**Determination of the pressure at which CdS (zinc blende) attains a specified maximum zone-centre phonon frequency without LO shift**

Calculations with PBE in VASP 6.6.1 are used to establish the pressure that gives CdS (zinc blende) a maximum zone-centre phonon frequency without LO shift of 231.89 cm⁻¹, to within 2.00 cm⁻¹. Only the settings 0, 2, 4 and 8 GPa can be used for runs.

The first run, at 0 GPa, gives 217.10 cm⁻¹.

The first run was made at an extreme of the available settings, and the value obtained was too low. Only the settings on one side therefore remain, and 2 GPa is taken next. It gives 231.75 cm⁻¹. With this result inside the tolerance, the search is complete after two runs.